The question for ZrHfW2Mo2 (Imm2) is at which pressure its volume per atom reaches 17.832 Å³, within 0.040 Å³. We answer it with PET-OMAD-S calculations in UPET 0.3.1. Only the settings 0, 3, 6 and 9 GPa are available for runs.

The search begins at 6 GPa, with a result of 17.339 Å³.

Our current value was too low. Physics helps here: pressure lowers the volume per atom. That fixes the side of the next setting, 0 GPa, and the run there gave 17.854 Å³. This result is inside the tolerance, so the search is complete.